**Searching crystals that contain indium for a target formation energy**

The question is which of 12 crystals that contain indium has a formation energy of -0.318 eV/atom, within 0.070 eV/atom. The formation energy is calculated with LDA in SIESTA 5.4.2, one candidate at a time.

Known values of mean atomic mass for the candidates are as follows.

```
candidate     structure  mean atomic mass (u)
Al3GaIn2N6           Cm                 38.70
Al2Ga3InP3N3       P31m                 42.74
InAuPd2          P4/mmm                131.16
In2TeSe             R3m                109.05
YInN2            P4/mmm                 57.94
AlIn6As3P4          R3m                 76.04
Ga2InAs3           Imm2                 79.84
InAlN2             P3m1                 42.45
CsRbInAgCl6       F-43m                 65.38
InTlAs2          P4/mmm                117.26
NbInO4             P2/c                 45.29
Mg2In2HgSi           Pm                 84.49
```

Among crystals that contain indium, a higher mean atomic mass mostly goes with a higher formation energy, according to earlier results. The search uses this trend to pick the next candidate.

Calculation starts with Mg2In2HgSi, whose formation energy comes out at -0.082 eV/atom.

Since the result exceeds the target, the next choice is Ga2InAs3, whose mean atomic mass of 79.84 u is lower. It yields -0.280 eV/atom.

This crystal meets the target of -0.318 eV/atom, so the search ends after two runs.